The aim was to find, among 12 crystals that contain lithium, a crystal whose shear modulus is 11.77 GPa to within 1.00 GPa. Each candidate was calculated separately using PBE in the unnamed code. Listed here is the volume per atom of each candidate, as obtained in earlier calculations.

<table>
<tr><th>candidate</th><th>volume per atom (Å³)</th></tr>
<tr><td>Li2F (CdI2 type)</td><td>12.257</td></tr>
<tr><td>LiLaZrTiO6 (P2/m)</td><td>12.657</td></tr>
<tr><td>LiAuTe (Fddd)</td><td>27.003</td></tr>
<tr><td>Na4LiH5 (I4/mmm)</td><td>13.042</td></tr>
<tr><td>Li2InPt (F-43m)</td><td>16.254</td></tr>
<tr><td>Li7Sn2 (Cmmm)</td><td>17.746</td></tr>
<tr><td>LiPb (CsCl type)</td><td>22.712</td></tr>
<tr><td>Li2SnF6 (P-31m)</td><td>11.342</td></tr>
<tr><td>Sr3LiSbO6 (R-3c)</td><td>14.494</td></tr>
<tr><td>Li3Ag3Sn2 (Pmm2)</td><td>18.395</td></tr>
<tr><td>LiAgO (I4/mmm)</td><td>13.685</td></tr>
<tr><td>Li2CdSiTe4 (I-4)</td><td>31.675</td></tr>
</table>

For crystals that contain lithium, previous results indicate that the volume per atom and the shear modulus tend to move in opposite directions: where the volume per atom is larger, the shear modulus is mostly lower. This informs the order of candidates.

For the first candidate, LiAgO, the shear modulus comes out as 23.56 GPa. That is too high, so the next candidate should have a larger volume per atom: Li2InPt, at 16.254 Å³. It gave 21.15 GPa. A linear estimate from the last two results points to a volume per atom near 26.253 Å³. The closest remaining candidate is LiAuTe, at 27.003 Å³, which gives 4.43 GPa. Draw a straight line through the last two points. It reaches the target at a volume per atom of roughly 22.284 Å³. LiPb, at 22.712 Å³, is the closest match left. It gives 11.63 GPa. With this result, the crystal sought has been found, after four runs.